## Searching crystals that contain tantalum for the desired mean nearest-neighbour distance

Which of 16 crystals that contain tantalum has a mean nearest-neighbour distance of 2.651 Å, within 0.030 Å? The candidates were calculated one at a time with LDA in Quantum ESPRESSO 7.5 to answer this. The following table gives the known mean atomic mass of each candidate.

| candidate | structure | mean atomic mass (u) |
|---|---|---|
| TaNbSi | P3m1 | 100.65 |
| TiTa2CN2 | Amm2 | 74.97 |
| KLi4TaO5 | P-1 | 29.80 |
| TaCrWC | P-6m2 | 107.20 |
| TaCrWC | P-3m1 | 107.20 |
| TaNi2Pb | Heusler | 126.38 |
| Li2TaNbO6 | R-3 | 38.37 |
| Na2TaNbO6 | P4/mmm | 41.58 |
| TaPd2 | Immm | 131.26 |
| ScTaO4 | P2/c | 48.32 |
| TaAu3 | P4/mmm | 192.96 |
| TaS | WC type | 106.50 |
| ZrHfTa2W2 | Pmma | 166.55 |
| YScTa2O8 | P2 | 51.98 |
| TaSiC2 | P3m1 | 58.26 |
| TaSn2BiO6 | Fm-3m | 72.33 |

Since earlier results for crystals that contain tantalum mostly pair a higher mean atomic mass with a larger mean nearest-neighbour distance, candidates were chosen with this in mind. Na2TaNbO6 is taken first, and its mean nearest-neighbour distance comes to 2.121 Å. As the result falls short of the target, TaCrWC (P-3m1), with a higher mean atomic mass of 107.20 u, is calculated next and gives 2.251 Å. Since the result lies below the target, the next candidate has a higher mean atomic mass. It is ZrHfTa2W2, at 166.55 u, and it gives 2.812 Å. The two most recent results, joined by a straight line, point to a mean atomic mass near 149.52 u, and TaPd2, with 131.26 u the closest of those left, gives 2.745 Å. Since the result lies above the target, the next candidate has a lower mean atomic mass. It is TaNi2Pb, at 126.38 u, and it gives 2.659 Å. This crystal meets the target within the tolerance and ends the search.